The question addressed here is which biaxial strain in the (0001) plane gives ZnCdTeSe (P3m1) a density of 5.32 g/cm³, to within 0.01 g/cm³. Runs are carried out with PET-OMat-S in UPET. Runs may be carried out at -1, -0.5, 0, +0.5 and +1 %, and at no other settings.

Run one is made at -1 % and gives 5.42 g/cm³. The value so far is too high. Since stretching a crystal usually lowers its density, the next setting lies on the side this indicates, and -0.5 % gives 5.39 g/cm³.

A straight line through the last two runs reaches the target at about +0.67 %. The nearest available setting is +0.5 %, which gives 5.31 g/cm³. The target is reached to within tolerance, and the search ends.